**The minimum direct gap of crystals of space group R3m: a screening for a specified value**

The question is which of 11 crystals of space group R3m has a minimum direct gap of 0.88 eV, within 0.09 eV. The minimum direct gap is calculated for one candidate at a time with r2SCAN in VASP. The geometries were not optimized with the present method. They had been relaxed with PBE in advance. Values of mean atomic mass, already available for each candidate, are as follows.

```
candidate,mean atomic mass (u)
CuSbSO,58.34
Al2SbP,51.67
AlGa4P5,46.07
Zn4CdSe5,76.88
Zn5SeS4,53.41
Al2Ga3Sb5,87.19
AlInAs2,72.91
GeSiC2,31.18
TaBC2,53.95
AlInO3,37.96
LuAgPF,83.20
```

Earlier results for crystals of space group R3m show that those with a higher mean atomic mass mostly have a smaller minimum direct gap. This guides the choice of candidates.

Beginning with CuSbSO, the calculation yields a minimum direct gap of 1.58 eV. To bring the result down, a candidate with a higher mean atomic mass is needed. The next calculation is for AlInAs2, with a mean atomic mass of 72.91 u, and gives 0.84 eV. With this result inside the tolerance, the search identifies this crystal as the one sought.